Candidates are taken from 11 films with (001) faces that contain oxygen and calculated one by one with GPAW 26.7.0 at the PBEsol level, until one has a minimum direct gap within 0.1 eV of 3.4 eV.

The mean nearest-neighbour distance of each candidate is known from earlier calculations:

```
candidate       crystal structure                    film  mean nearest-neighbour distance (Å)
SnO2(001)                       –   8 Å, O at the surface                                 2.02
Hf3Si2O10(001)                  –  8 Å, Si at the surface                                 1.82
TaAlO4(001)                  P2/c                   7.3 Å                                 1.87
YNbO4(001)                   P2/c                   5.3 Å                                 1.91
HfGeO4(001)                  P2/c                   9.9 Å                                 1.92
MgSn2O5(001)                 Cmcm                  15.3 Å                                 2.00
ZrTiO4(001)                I4_1/a                   7.8 Å                                 1.88
TiWO4(001)                 P2_1/c                   4.9 Å                                 1.87
SiO2(001)                P4_12_12                   5.2 Å                                 1.58
HfSO(001)                   P2_13                   8.5 Å                                 2.15
ZrHfO4(001)                  P2_1                   5.2 Å                                 1.98
```

Earlier results for films with (001) faces that contain oxygen show that those with a larger mean nearest-neighbour distance mostly have a smaller minimum direct gap. This guides the choice of candidates.

For ZrHfO4(001), the first candidate, the calculation gives 2.3 eV.

The value is too low. TaAlO4(001), whose mean nearest-neighbour distance is smaller at 1.87 Å, is calculated next and gives 3.0 eV.

Fitting a straight line to the last two points gives a mean nearest-neighbour distance of about 1.81 Å. Hf3Si2O10(001), at 1.82 Å, is the nearest match left. It yields 3.4 eV.

This is the crystal being searched for, and the search ends.